## The maximum zone-centre phonon frequency without LO shift of C (diamond) as a function of biaxial strain in the (001) plane

We seek the biaxial strain in the (001) plane for which the calculated maximum zone-centre phonon frequency without LO shift of C (diamond) equals 1335.8 cm⁻¹ within 2.0 cm⁻¹. All runs use r2SCAN in the unnamed code. For this question, the available settings are -1.5, -1, -0.5 and 0 % only.

At -1.5 %, the starting point, the result is 1362.5 cm⁻¹. An extreme setting was used first, and the value it produced is above the target. Because no setting lies further out, the search proceeds inward to -1 %, which gives 1349.6 cm⁻¹. From a linear estimate based on the last two runs, the target should be reached at roughly -0.47 %. The nearest available setting is -0.5 %, so the next run is made there. It gives 1336.7 cm⁻¹. This is within the tolerance, so the search ends.